# Finding a crystal with a given formation energy among crystals that contain niobium

In this example we search 14 crystals that contain niobium for a formation energy of -0.29 eV/atom, allowing 0.03 eV/atom, and we calculate the formation energy of one candidate at a time with PBE+D3(BJ) in VASP. Before starting, we list the mean nearest-neighbour distance of each candidate, which is known from earlier calculations.

\begin{tabular}{lrr}
\hline
candidate & structure & mean nearest-neighbour distance (Å) \\
\hline
NbWSe4 & C2/m & 2.547 \\
NbBi2SbCl2 & P3m1 & 2.869 \\
NbSn2Se6 & C2/m & 2.647 \\
Ta2NbTe4Se2 & Cm & 2.645 \\
ScNbI2N2 & P-6m2 & 2.278 \\
Nb2TeSe2S & P3m1 & 2.582 \\
NbPBr & P3m1 & 2.543 \\
NaNbSe2O7 & Cmcm & 1.831 \\
NbTe2 & CdI2 type & 2.788 \\
HfNbSnS6 & P3m1 & 2.526 \\
NbReW2Se8 & P3m1 & 2.544 \\
NbBrN & P-3m1 & 2.328 \\
NbW3Se8 & Pmm2 & 2.542 \\
Nb2Te3Se & P3m1 & 2.722 \\
\hline
\end{tabular}

Earlier results for crystals that contain niobium show that those with a larger mean nearest-neighbour distance mostly have a higher formation energy, and this guides our choice among the candidates. For the first candidate, NbTe2, the formation energy comes to -0.42 eV/atom. As the last result is too low, we pick NbBi2SbCl2, whose mean nearest-neighbour distance of 2.869 Å is larger, and find -0.31 eV/atom. The result lies close enough to the target of -0.29 eV/atom, and this crystal is therefore the one sought.